**The strain along [100] under uniaxial stress required for a chosen minimum direct gap in Sc2AlN3 (C2/m)**

The problem is to find the strain along [100] under uniaxial stress at which the minimum direct gap of Sc2AlN3 (C2/m) reaches 0.985 eV, within 0.001 eV. Calculations with PBE in CP2K 2026.2 are used to answer it. All structures entered the calculations in the form obtained from an earlier relaxation with PBEsol. Only the settings -4.5, -3, -1.5 and 0 % may be used for runs. Intermediate values are not accessible.

We begin at 0 %, which yields 0.879 eV.

The first run was placed at one end of the range of settings, and its result came out too low. Only settings on one side are left to try, so the search moves to −3 %, which gives 0.985 eV. The result therefore meets the target within the tolerance. In total, two runs were needed.